Target: a volume per atom of 21.3 Å³, within 0.5 Å³, among 13 crystals of space group Fm-3m. Calculations are PBE in VASP, one candidate per run.

Known beforehand for all candidates: the mean atomic mass, as follows.

```json
[
  {"candidate": "Au", "mean atomic mass (u)": 197.0},
  {"candidate": "MoSi3", "mean atomic mass (u)": 45.1},
  {"candidate": "PtGe3", "mean atomic mass (u)": 103.2},
  {"candidate": "AuGe7", "mean atomic mass (u)": 88.2},
  {"candidate": "Al3Pt", "mean atomic mass (u)": 69.0},
  {"candidate": "CdTeF6", "mean atomic mass (u)": 44.2},
  {"candidate": "Ba2CeSnO6", "mean atomic mass (u)": 62.9},
  {"candidate": "Zr3W", "mean atomic mass (u)": 114.4},
  {"candidate": "VBe3", "mean atomic mass (u)": 19.5},
  {"candidate": "InF7", "mean atomic mass (u)": 31.0},
  {"candidate": "SnH7", "mean atomic mass (u)": 15.7},
  {"candidate": "GaB12", "mean atomic mass (u)": 15.3},
  {"candidate": "K3Ge", "mean atomic mass (u)": 47.5}
]
```

From what I have seen before for crystals of space group Fm-3m, the mean atomic mass and the volume per atom tend to rise together. I pick candidates on that basis. Starting with MoSi3, I get a volume per atom of 14.4 Å³. Too low. I moved to Al3Pt, whose mean atomic mass is higher (69.0 u), and got 15.5 Å³. The linear estimate from the last two results is a mean atomic mass of about 195.0 u. The closest remaining candidate is Au, at 197.0 u, which gives 21.5 Å³. That matches 21.3 Å³ within tolerance, so I have my crystal.